The task is to find one of 12 crystals that contain nitrogen whose effective electron mass is 0.37 mₑ, within 0.03 mₑ. The effective electron mass is obtained from calculations with rev-vdW-DF2 in VASP, made for a single candidate at a time. The crystal structures used here had been relaxed beforehand with PBEsol.

Previous calculations have already established the minimum direct gap of the candidates, and these values are listed here.

```json
[
  {"candidate": "ScInN2", "structure": "Pmmn", "minimum direct gap (eV)": 1.96},
  {"candidate": "Si3Ge3N8", "structure": "Pm", "minimum direct gap (eV)": 3.20},
  {"candidate": "Ge2SnN4", "structure": "R3m", "minimum direct gap (eV)": 1.00},
  {"candidate": "ScAlInN3", "structure": "P3m1", "minimum direct gap (eV)": 2.25},
  {"candidate": "Al2GaN3", "structure": "I4/mmm", "minimum direct gap (eV)": 3.46},
  {"candidate": "ZrSiN2O", "structure": "Cc", "minimum direct gap (eV)": 3.40},
  {"candidate": "HfSiN2O", "structure": "Cc", "minimum direct gap (eV)": 3.55},
  {"candidate": "SiGeN2O", "structure": "Cc", "minimum direct gap (eV)": 3.84},
  {"candidate": "HfGe5N8", "structure": "Pm", "minimum direct gap (eV)": 1.63},
  {"candidate": "Ge5SnN8", "structure": "Pm", "minimum direct gap (eV)": 1.50},
  {"candidate": "ScIn5N6", "structure": "Cm", "minimum direct gap (eV)": 0.47},
  {"candidate": "Si3Ge3N8", "structure": "P-6", "minimum direct gap (eV)": 3.10}
]
```

Earlier results for crystals that contain nitrogen show that those with a larger minimum direct gap mostly have a larger effective electron mass as well, and this guides the choice among the candidates.

A first calculation, for Al2GaN3, gives 0.47 mₑ. The value is above the target, and the next candidate is therefore Si3Ge3N8 (Pm), whose minimum direct gap of 3.20 eV is smaller. Its result is 0.37 mₑ. This meets the target 0.37 mₑ within the tolerance, and the search among the crystals concludes after two runs.